### Band gap of Si (P6_3/mmc) as a function of thickness of a hydrogen-capped film with (11-20) faces

This search determines the thickness of a hydrogen-capped film with (11-20) faces that gives Si (P6_3/mmc) a band gap of 1.194 eV within 0.100 eV. Each run is a PBE calculation in GPAW. The calculations use geometries relaxed earlier with PBEsol. Results can be obtained for 3.8, 7.7, 11.5 and 15.3 Å, and for no setting in between or beyond.

Starting at 15.3 Å, the result is 0.898 eV.

Starting from an extreme setting gave a value that is too low. That leaves settings on one side only, and the next run, with 11.5 Å, gives 1.165 eV. The value falls inside the tolerance, which ends the search.